## Search among crystals of space group P1 for a target minimum direct gap

This section describes a search among 9 crystals of space group P1 for a minimum direct gap of 2.075 eV, with a tolerance of 0.100 eV. Calculations are performed with PBE in the unnamed plane-wave code, one candidate at a time. The following table lists the formation energy of every candidate, as known from earlier calculations.

```
candidate    formation energy (eV/atom)
Al7Sb3As3P                        −0.35
NbVZnCdO7                         −2.08
YAl6GaO12                         −2.83
Na3LiFe4S8                        −0.72
LuYAl6O12                         −3.02
Na3LiFe4O8                        −1.55
Na3LiFe4Se8                       −0.57
SiGe3Sn4N8                        −0.02
Sc2Al3CuO8                        −2.82
```

The choice of candidates is guided by earlier results for crystals of space group P1, in which a higher formation energy mostly goes with a smaller minimum direct gap.

1. For Na3LiFe4O8, the first candidate, the calculated minimum direct gap is 1.515 eV.
2. This result is below the target, so a crystal with a lower formation energy is taken next: Sc2Al3CuO8, whose formation energy is −2.82 eV/atom. It gives 2.124 eV.

Since 2.124 eV, obtained for Sc2Al3CuO8, is within the accepted tolerance, Sc2Al3CuO8 is taken as the result of the search.